# Picking one crystal from crystals of space group P4/mmm by its minimum direct gap

This search goes through 9 crystals of space group P4/mmm, one at a time, until one shows a minimum direct gap of 4.043 eV within 0.200 eV. Method: HSE06@PBE in GPAW. Geometries come from an earlier relaxation with PBEsol. Candidates with their known mean atomic mass:

```
candidate   mean atomic mass (u)
NaTlPb2I6                    140
Rb2Zr2O5                      48
ZrHfO4                        56
CsRbCa2Cl6                    51
Li2ClF                        17
ZrPbSeO2                      82
LaYGa2O6                      46
KSn2BiO6                      58
NaTlCl2                       75
```

The choice follows earlier results for crystals of space group P4/mmm: those with a higher mean atomic mass mostly have a smaller minimum direct gap.

The search begins with ZrPbSeO2, whose minimum direct gap is 1.464 eV. To raise the result, the next crystal has a lower mean atomic mass: LaYGa2O6, at 46 u. Its calculation gives 5.316 eV. The last two results give a linear estimate of about 58 u for the mean atomic mass. Among the remaining crystals KSn2BiO6 is closest, at 58 u. It gives 4.330 eV. The value lies above the target. A higher mean atomic mass is called for, and NaTlCl2, at 75 u, gives 4.158 eV. Done. NaTlCl2 gives 4.158 eV, within range of 4.043 eV, after four runs.